One at a time, 13 crystals of space group I-4m2 that contain nitrogen are examined with PET-OMat-S in UPET 0.3.1 to find a crystal whose elastic constant C33 comes to 485 GPa, within 20 GPa. Previous calculations have established the formation energy of all the candidates, which are summarised in the table below.

\begin{tabular}{lr}
\hline
candidate & formation energy (eV/atom) \\
\hline
Al2InAsN2 & -0.402 \\
Al2InP2N & -0.478 \\
YAl2Ga4SbN8 & -0.538 \\
Nb4CN2 & -0.819 \\
Al2InSb2N & -0.050 \\
GaB2PN2 & -0.318 \\
AlGa2P2N & -0.344 \\
AlGa2As2N & -0.201 \\
Ga2InSbN2 & 0.089 \\
Al2InAs2N & -0.351 \\
Al2GaAsN2 & -0.539 \\
Al2InB5N8 & -0.631 \\
Ta4CN2 & -0.863 \\
\hline
\end{tabular}

For crystals of space group I-4m2 that contain nitrogen, earlier work suggests a general tendency: where the formation energy is higher, the elastic constant C33 is mostly lower. The search makes use of this.

The search starts with YAl2Ga4SbN8, which gives 185 GPa. Too low, then. Moving to a lower formation energy leads to Ta4CN2 (-0.863 eV/atom), for which the calculation returns 597 GPa. A linear estimate from the last two results gives a formation energy of about -0.775 eV/atom. Nb4CN2 is nearest among those left. Its formation energy is -0.819 eV/atom, and it gives 470 GPa. With this value close to 485 GPa, the search has found its crystal after three runs.